**Searching among crystals that contain indium for a crystal with a chosen minimum direct gap**

Which of 12 crystals that contain indium has a minimum direct gap of 3.87 eV, to within 0.10 eV? The minimum direct gap is calculated for one candidate after another with r2SCAN in GPAW 26.7.0. For all candidates the mean atomic mass is known in advance, as the table shows.

```
candidate	structure	mean atomic mass (u)
AlInO3	R3m	38.0
ZnInAsTe	R3m	95.7
In3AsP2	Pmm2	80.2
InAuO2	R-3m	85.9
Al2GaInS6	P-6m2	43.1
KInS2	R-3m	54.5
In2AsP	P3m1	83.9
Ga2In3As5	C2	85.9
CsInMo2O8	P-3m1	47.3
InPO4	Pnma	35.0
Al2In4B2Sb3As5	C2	79.7
InTlSe2	R3m	119.3
```

For crystals that contain indium, earlier results indicate that minimum direct gap mostly falls where mean atomic mass is higher. The search uses this to pick candidates.

Starting with Al2GaInS6, the calculation gives 0.69 eV.

Too low. Next is InPO4, whose mean atomic mass of 35.0 u is lower, with a result of 3.87 eV.

The search is complete after two runs, since this crystal meets the target.